Our goal is a volume per atom of 22.5 Å³, within 0.3 Å³, among 10 crystals of space group R-3m that contain sulfur. We run PET-MAD-S 1.6+D3(BJ) in UPET 0.3.1 on one candidate at a time. The following table gives the known mean atomic mass for each candidate.

| candidate | mean atomic mass (u) |
|---|---|
| NaScS2 | 33.0 |
| AgGaS2 | 60.4 |
| Bi2Te2S | 141.0 |
| Sb2S3 | 67.9 |
| As2S3 | 49.2 |
| Bi2S3 | 102.8 |
| PdPt3S8 | 79.0 |
| KLuS2 | 69.5 |
| KScS2 | 37.0 |
| HfS2 | 80.9 |

The choice is guided by what earlier results show for crystals of space group R-3m that contain sulfur: where the mean atomic mass is higher, the volume per atom is mostly larger as well.

Our first candidate, PdPt3S8, gives a volume per atom of 18.9 Å³. That is too low, so we move to a crystal with a higher mean atomic mass: Bi2S3, at 102.8 u. It gives 26.0 Å³. From a straight line through the last two results, the target should sit at a mean atomic mass of about 91.1 u. HfS2, with 80.9 u, is the nearest remaining candidate and gives 22.8 Å³. HfS2 gives 22.8 Å³, close enough to 22.5 Å³, so we stop here after three runs.